Zn3SeS2 (P3m1): setting the density by biaxial strain in the (0001) plane

Goal: find the biaxial strain in the (0001) plane at which the density of Zn3SeS2 (P3m1) reaches 4.52 g/cm³, within 0.01 g/cm³. Calculations with PBEsol in GPAW 26.7.0 are used to answer this. We can run at -1, 0, +1 and +2 %, with nothing in between.

The search starts at 0 %, which gives 4.65 g/cm³.

With the value too high and the fact that stretching a crystal usually lowers its density, +1 % is the next setting to run. It yields 4.58 g/cm³.

From the last two runs, a linear estimate gives roughly +1.9 %. The closest setting that can be run is +2 %, and it yields 4.52 g/cm³.

That is within tolerance, so the search stops here.

For reference, here are the runs above in the sequence they were carried out.

```
strain (%)  density (g/cm³)
0                      4.65
1                      4.58
2                      4.52
```